The aim is to find the biaxial strain in the (100) plane at which the density of SrTiSnPbO6 (I-4) reaches 7.50 g/cm³, within 0.01 g/cm³. Calculations with LDA in VASP are used to answer this. The choice is limited to -1.5, -0.75, 0, +0.75 and +1.5 %, because runs were possible only at these settings.

The search begins at -1.5 %, and the result there is 7.65 g/cm³. Up to this point the value was too high. It is known that stretching a crystal usually lowers its density, so the search moved to 0 % and obtained 7.52 g/cm³. This moved toward the target without reaching it, so we go further to +0.75 %, which gives 7.46 g/cm³. The target of 7.50 g/cm³ lies between the results for 0 % and +0.75 %, which are neighbours among the available settings. Neither result is within the tolerance, so the search found no matching setting. The nearest is 0 % at 7.52 g/cm³, and linear interpolation puts the target at about +0.25 %.